### Looking for the share of N replaced by S that gives TaNbN2 (P-3m1) the wanted lattice parameter c

We want the lattice parameter c of TaNbN2 (P-3m1) at 5.99 Å, within 0.01 Å, and need the share of N replaced by S that gets us there. Method: r2SCAN, program: VASP. The available settings are limited to 0, 5.56, 12.5 and 25 %, and the answer must be sought among these.

Run 1 at 5.56 % gives 5.92 Å. Below target. A second run at 12.5 % should show the direction. It gives 5.99 Å. That is within the tolerance, so the search stops here after two runs.